## Selecting from crystals of space group I4/mmm by density

This section searches 10 crystals of space group I4/mmm for a density of 12.152 g/cm³, with a tolerance of 0.500 g/cm³. We compute the density of one candidate after another with vdW-DF3-opt1 in Quantum ESPRESSO.

Each candidate comes with a known mean atomic mass, listed here.

| candidate | mean atomic mass (u) |
|---|---|
| NiAgSn | 95.09 |
| WGe2 | 109.70 |
| Ta2V | 137.61 |
| Ir | 192.22 |
| NiAuSn | 124.79 |
| WSi2 | 80.00 |
| Ca2SiO4 | 24.61 |
| NiPdSn | 94.61 |
| Pt | 195.08 |
| InNiSn | 97.41 |

Earlier calculations on crystals of space group I4/mmm reveal a trend: the crystals with a higher mean atomic mass mostly show a higher density as well. The search follows this trend.

The search starts with Ir. Its density is 21.753 g/cm³. Since the result exceeds the target, the next candidate has a lower mean atomic mass. We take WGe2 (109.70 u) and find 12.205 g/cm³. The result meets the target of 12.152 g/cm³, so this crystal is the one sought.